This search finds the biaxial strain in the (001) plane that gives MgZnO2 (C2/m) a density of 5.333 g/cm³, within 0.020 g/cm³. Each run is a rigid-ion Morse calculation in LAMMPS. Calculations are available only at -1.5, 0, +1.5 and +3 %.

At 0 %, the first run yields 5.439 g/cm³. The value so far is too high. Since stretching a crystal usually lowers its density, the next run uses +3 %, which gives 5.224 g/cm³. By a linear estimate the target lies at about +1.5 %. The run at +1.5 %, the nearest setting, gives 5.332 g/cm³. This is within the tolerance, so the search ends.